Among 10 crystals that contain sulfur, a minimum direct gap of 1.222 eV, within 0.090 eV, is sought. Each candidate is calculated in turn with MS2 in VASP 6.6.1. Geometries come from a prior relaxation with r2SCAN. The candidates and their known mean atomic mass are as follows.

```
candidate    structure  mean atomic mass (u)
Pb2SeS            R-3m                   131
Zn2CdSeS2        I-4m2                    64
CuAgS             Cmcm                    68
Mg6Te4SeS         C222                    64
NbCu3Se2S2        Cmm2                    63
Zn2SeS            P3m1                    60
Sc2Ge2Te4S          Cm                    86
Pb2SeS          P4/mmm                   131
Zn2Cd3Se2S3         Cm                    72
ZnAlGaS4           I-4                    41
```

Earlier results for crystals that contain sulfur show that a higher mean atomic mass mostly goes with a smaller minimum direct gap. This guides the choice of candidates.

Starting with ZnAlGaS4 gives a minimum direct gap of 3.487 eV. The value lies above the target, so Sc2Ge2Te4S is chosen for its higher mean atomic mass, 86 u. It yields 1.202 eV. The result is within the tolerance. This crystal is the one sought, found after two runs.